**Matching a set value of electron affinity in a screen of films with (11-20) faces**

The question addressed was which of 17 films with (11-20) faces attains an electron affinity of 1.284 eV, within 0.090 eV. The electron affinity was calculated successively for single candidates, using PBEsol with CP2K. Structural relaxation had been performed with PBE before the calculations reported here. The candidates are listed below together with their band gap, taken from earlier calculations.

```
candidate	crystal structure	film	band gap (eV)
Al3GaPN3(11-20)	P3m1	4.9 Å	1.33
MgPbSeS(11-20)	R3m	8.1 Å	1.81
GePb3C2(11-20)	P3m1	4.0 Å	0.51
SrSnSe2(11-20)	R-3m	4.4 Å	2.02
LiCuHBr(11-20)	R3m	7.5 Å	2.32
La2AgIrSb2(11-20)	R3m	9.5 Å	0.24
ZnGeN2(11-20)	R3m	8.1 Å	0.39
MgZn4S5(11-20)	–	8 Å, S at the surface	2.54
ScAlGaN3(11-20)	P3m1	7.6 Å	0.84
YAlO3(11-20)	R-3c	5.3 Å	3.90
PbAs2O6(11-20)	P-31m	10.0 Å	2.63
InBP2(11-20)	P3m1	3.7 Å	0.86
HgCdTe2(11-20)	R3m	4.7 Å	1.58
In3SbAsN(11-20)	P3m1	8.3 Å	0.31
AlN(11-20)	wurtzite	6.3 Å	2.70
La2LuYO6(11-20)	P3m1	7.6 Å	2.86
Ga2InBiAs2(11-20)	P3m1	4.3 Å	1.19
```

Earlier results for films with (11-20) faces show that those with a larger band gap mostly have a smaller electron affinity. This is used to guide the choice of candidates.

The first candidate was MgPbSeS(11-20), for which an electron affinity of 3.343 eV was obtained. A result above the target was obtained, so La2LuYO6(11-20) was selected, having a larger band gap of 2.86 eV. The calculation gave 1.306 eV. The target of 1.284 eV is thus met within the tolerance, and the search is concluded after two runs.